Search for the biaxial strain in the (001) plane that brings the band gap of Si7SnC8 (Cm) to 0.888 eV, within 0.007 eV. The values are calculated with PBEsol in VASP 6.6.1. The calculations can be done at -1, -0.5, 0, +0.5 and +1 % and at no other setting.

Start at 0 %. Result: 0.858 eV. This is too low. One run does not show the direction. A second run at -1 % gives 0.788 eV.

The last two runs define a straight line. It hits the target near +0.43 %. The run at +0.5 %, the nearest setting, gives 0.889 eV. The result is close enough to the target 0.888 eV. No further run is needed.